Using PBE+D3(BJ) in the unnamed code, we calculate the band gap of 13 sheets that contain iodine one by one until a value of 2.3 eV, within 0.1 eV, turns up. We start from the mean nearest-neighbour distance of each candidate, known from earlier calculations:

| candidate | form | mean nearest-neighbour distance (Å) |
|---|---|---|
| CaCdI4 | single layer | 3.0407 |
| LaBiI2O2 | single layer | 2.7264 |
| As4P3I3 | 2 layers | 2.4605 |
| PbI2 | 3 layers | 3.2414 |
| KYI2F2 | 2 layers | 2.6372 |
| TiCrI6 | 3 layers | 2.7412 |
| NbI2O | single layer | 2.3441 |
| MgCdI4 | 4 layers | 2.9365 |
| BiSbS2I2 | single layer | 2.7568 |
| CaPb3I8 | single layer | 3.1810 |
| Ni2CuI6 | 2 layers | 2.6939 |
| AlPd5I2 | single layer | 2.6976 |
| CrI3 | 2 layers | 2.7117 |

The choice is guided by earlier results for sheets that contain iodine, where a larger mean nearest-neighbour distance mostly went along with a larger band gap.

The first candidate is CaCdI4, with a band gap of 2.5 eV. That result is too high, so a crystal with a smaller mean nearest-neighbour distance comes next: MgCdI4, whose mean nearest-neighbour distance is 2.9365 Å. It gives 2.3 eV. The result is close enough to 2.3 eV, so we have found the crystal we were after.